The aim was to find the biaxial strain in the (0001) plane that brings the mean nearest-neighbour distance of MgCd5Se3S3 (P3m1) to 2.5286 Å, within 0.0008 Å. The calculations used PET-OMAD-S in UPET. Runs can be performed at -1.5, -1, -0.5 and 0 %, and at no other setting.

The starting point was 0 %, which gave 2.5341 Å. So far the result is too high. It is known that stretching a crystal usually moves its atoms apart. The search therefore moves to −0.5 %. There the value is 2.5302 Å. The last change moved toward the target but fell short. A run further on, at −1.5 %, gave 2.5228 Å. With the target between the results at −1.5 % and −0.5 %, the next run was placed at −1 %. It yielded 2.5264 Å. The search ends without a suitable setting. The neighbouring settings −1 % and −0.5 % bracket the target of 2.5286 Å. Both results lie outside the tolerance. The nearer result is 2.5302 Å, obtained at −0.5 %. Linear interpolation places the target at about −0.71 %.